Calculations with SevenNet-0 in SevenNet 0.13.0 were used to determine at which biaxial strain in the (001) plane the mean nearest-neighbour distance of Si3GeO8 (C2/m) came to 1.7768 Å, within 0.0020 Å. Runs could be performed only at -2.4, -1.6, -0.8 and 0 %.

The first run, at 0 %, gave 1.7879 Å. At this stage the result was too high. It is known that stretching a crystal usually moves its atoms apart, so the search moved to -0.8 %. There the value was 1.7802 Å.

The change had been in the right direction but too small, so -1.6 % was tried next and gave 1.7727 Å. Although the target of 1.7768 Å fell between the results for the neighbouring settings -1.6 % and -0.8 %, both missed it by more than the tolerance. The best of them was -0.8 %, which gave 1.7802 Å. A linear estimate put the target at about -1.16 %.